**Search for a specified maximum zone-centre phonon frequency without LO shift among crystals of space group I4/mmm**

The objective is to find, among 15 crystals of space group I4/mmm, a crystal whose maximum zone-centre phonon frequency without LO shift is 231 cm⁻¹ within 20 cm⁻¹. Each candidate is calculated separately with MACE-MPA-0 in MACE.

The candidates and their volume per atom, as obtained in earlier calculations, are listed in the table below.

```
candidate,volume per atom (Å³)
Fe2NiPt5,14.4
Mn3Cd2O5,12.5
NiAg3,16.2
Ba3Au2O6,17.6
PdPt3,15.5
Zr3GeO8,11.0
SrC2,18.9
Zr2Cd,22.5
NiCuIr2,13.0
Ba2HfO4,17.2
Au3Pd,17.3
Y2InPb5,28.5
Co4IrSi10,13.5
Zr3Ti2O10,10.7
Zr2CrN3,11.4
```

Earlier results for crystals of space group I4/mmm show that those with a larger volume per atom mostly have a lower maximum zone-centre phonon frequency without LO shift. This guides the choice of the next candidate.

1. The search begins with Co4IrSi10. Its maximum zone-centre phonon frequency without LO shift is calculated as 368 cm⁻¹.
2. With the result too high, a candidate with a larger volume per atom is selected, namely PdPt3 at 15.5 Å³. It yields 190 cm⁻¹.
3. Drawing a straight line through the two most recent results gives a volume per atom of roughly 15.0 Å³. Among those left, Fe2NiPt5 (14.4 Å³) is nearest and yields 224 cm⁻¹.

This is the crystal in question, and no further candidates are examined.